**Adjustment of pressure to meet a lattice parameter c specification for CuScO2 (R-3m)**

This memo reports a search for the pressure at which CuScO2 (R-3m) has a lattice parameter c of 16.900 Å, to within 0.004 Å. All runs use PBEsol in VASP. Runs are available only at 0, 2.5, 5 and 7.5 GPa.

The first run, at 5 GPa, gives 16.924 Å. So far the value is too high, and pressure usually shortens the lattice parameters. On that basis 7.5 GPa is next. Outcome: 16.899 Å. Since this is within tolerance, the search ends after two runs.